Calculations with rVV10, performed in Quantum ESPRESSO, are used to locate the pressure at which Ge2SeS (Pmn2_1) has a minimum direct gap of 1.14 eV, within 0.01 eV. Within this study, a crystal can be computed at 0, 1.5, 3 and 4.5 GPa only.

The first run, at 3 GPa, gives 1.02 eV.

Because the value is below the target and its trend is not yet known, the next run is placed at 0 GPa. It gives 1.13 eV.

This meets the target within the tolerance, and two runs were needed in all.